We now seek, among 11 crystals that contain oxygen, a crystal with a mean nearest-neighbour distance of 2.16 Å, allowing 0.02 Å. The mean nearest-neighbour distance is obtained with r2SCAN+rVV10 in VASP for one candidate after another.

The mean atomic mass is already known for all candidates. It is listed in the following table.

| candidate | mean atomic mass (u) |
|---|---|
| BaCaTi2O6 (P4mm) | 36.9 |
| HfGeO3 (cubic perovskite) | 59.8 |
| Ba2HfNbO6 (P4/mmm) | 64.2 |
| ScFeO3 (P4mm) | 29.8 |
| SrCrO3 (cubic perovskite) | 37.5 |
| NaSn2BiO6 (P4/mmm) | 56.5 |
| TiO2 (I4_1/amd) | 26.6 |
| NaLiTa2O6 (Amm2) | 48.8 |
| La4MgP4O (P-43m) | 72.0 |
| SrSnO3 (P6_3mc) | 50.9 |
| GeSnI2O2 (P4mm) | 79.5 |

Within crystals that contain oxygen, earlier results show a higher mean atomic mass mostly paired with a larger mean nearest-neighbour distance, and this is what guides the choice here.

For Ba2HfNbO6, the first candidate, the calculation gives a mean nearest-neighbour distance of 2.22 Å.

This is too high, so the next candidate should have a lower mean atomic mass: HfGeO3, with a mean atomic mass of 59.8 u. It gives 2.20 Å.

A straight line through the last two results puts the target at a mean atomic mass of about 51.0 u. Of the remaining candidates, SrSnO3 comes nearest, at 50.9 u, and it gives 2.16 Å.

The result meets the target of 2.16 Å within the tolerance, and this crystal is the one sought.